Zn4SeS3 (Cm): finding the share of Zn replaced by Cd that gives the wanted volume per atom

We look for the share of Zn replaced by Cd at which the volume per atom of Zn4SeS3 (Cm) reaches 24.184 Å³, within 0.300 Å³, and answer this with PET-OMAD-S calculations in UPET. We restrict the search to 0, 25, 50, 75 and 100 %, since the setup allows runs at these settings only.

Our first run uses 0 % and returns 19.986 Å³. Because the first run starts at the end of the available range and falls short of the target, the search continues only on the remaining side. Setting 25 % follows and yields 21.300 Å³.

Drawing a straight line through the last two results, we expect the target at about 80 %. The closest setting we can use is 75 %, which gives 24.074 Å³. That meets the tolerance, and the search for 24.184 Å³ ends here.

The table below lists all runs described above, in the order in which we made them.

```
share replaced (%),volume per atom (Å³)
0,19.986
25,21.300
75,24.074
```